We look for the strain along [010] under uniaxial stress at which Y3TaO7 (C222_1) has a band gap of 3.644 eV. A deviation of up to 0.005 eV is accepted. Each run is an optB88-vdW calculation with CP2K. Structure relaxation was done separately, with PBEsol. Runs can be done at -2, -1, 0, +1 and +2 % and nowhere else. Any answer has to come from one of these settings.

The first run, at 0 %, gives 3.593 eV. Too low so far. We do not yet know which way to move, so we test +2 %. This gives 3.540 eV. Drawing a straight line through the last two results gives about -1.9 %. The next run is at -2 %, the nearest option. The result is 3.641 eV. This value is close enough to the target of 3.644 eV. The search took three runs.